The aim is to find the share of Cu replaced by Ag at which CuI (zinc blende) attains a bulk modulus of 49.7 GPa (tolerance 0.8 GPa). Calculations with PBEsol in VASP 6.6.1 are used to answer this. Calculations are available only at the following settings: 0, 25, 50, 75 and 100 %.

Starting at 25 %, the value obtained is 44.9 GPa.

Being too low, the result calls for a second run to establish the direction. At 0 %, the value is 49.3 GPa.

The value is sufficiently close to the target of 49.7 GPa, and the search is complete after two runs.